## Sr3Hf2SnO9 (P4/mmm): reaching a target mean nearest-neighbour distance by varying the shear strain between [110] and [001]

The question here is at which shear strain between [110] and [001] the mean nearest-neighbour distance of Sr3Hf2SnO9 (P4/mmm) reaches 2.2218 Å, within 0.0005 Å. Calculations with PBE in VASP 6.6.1 answer it. Keep in mind that we can only run the calculations at 0, +1.8, +3.6 and +5.4 %, so the answer has to be one of those settings.

A first run at 0 % gives 2.2292 Å.

Starting at an extreme setting has a useful consequence here: the value was too high, so every remaining candidate lies on the same side. The next run used +3.6 % and returned 2.2221 Å.

That is close enough to 2.2218 Å, so no further runs were needed.